The question is which share of Ti replaced by Hf brings the lattice parameter a of TiS (WC type) to 3.35 Å, within 0.01 Å. It is answered by PBEsol calculations carried out with VASP. Runs are available at 0, 12.5, 50, 75 and 100 % and at no intermediate or further settings.

The run at 50 % is the first and gives 3.30 Å. Too low a value was obtained. With only one run the direction is unknown, so a second one is done at 100 %. It gives 3.35 Å. This is sufficiently close to the target of 3.35 Å, so the search ends after two runs.